The task is to determine the pressure that brings the lattice parameter c of Mg6Sb3As (R-3m) to 11.4922 Å, allowing a deviation of 0.0100 Å. Each run is a SevenNet-0 calculation in SevenNet. Consider only 0, 1, 2, 3 and 4 GPa, since runs at any other setting are not possible here.

We begin at 0 GPa and obtain 11.7043 Å. The value so far is too high. Since pressure usually shortens the lattice parameters, the next setting is 2 GPa. It gives 11.5940 Å. A linear estimate based on the last two runs gives about 3.8 GPa. At 4 GPa, the nearest available setting, the result is 11.4924 Å. Since this agrees with the target 11.4922 Å within the tolerance, the search stops here.